**Setting the volume per atom of TiC (rock salt) by adjusting the pressure**

I search for the pressure at which the volume per atom of TiC (rock salt) comes to 10.633 Å³, accepting a deviation of 0.020 Å³. Each run is an MEAM calculation in LAMMPS. The settings available to me are 0, 2, 4 and 8 GPa, and nothing in between.

At 0 GPa I obtain 10.794 Å³. With the value too high, I use the fact that pressure lowers the volume per atom and pick 2 GPa next. This gives 10.706 Å³. A straight line through the last two runs reaches the target at about 3.7 GPa. The nearest available setting is 4 GPa, which gives 10.623 Å³. That is close enough to the target of 10.633 Å³, and I stop.